This search asks which biaxial strain in the (0001) plane gives Na2LiCuSe2 (P-6m2) a mean nearest-neighbour distance of 2.647 Å, to within 0.002 Å. Each step is a PBEsol calculation in the unnamed plane-wave code. Each candidate setting must come from this list: -1, -0.5, 0, +0.5 and +1 %.

At -0.5 %, the calculation returns 2.618 Å. The value so far is too low. Since stretching a crystal usually moves its atoms apart, the next run moves to 0 %, which gives 2.628 Å. Drawing a straight line through the two latest points puts the target near +0.95 %. At +1 %, the nearest setting we can use, the value is 2.646 Å. The value falls inside the tolerance around the target, which ends the search after three runs.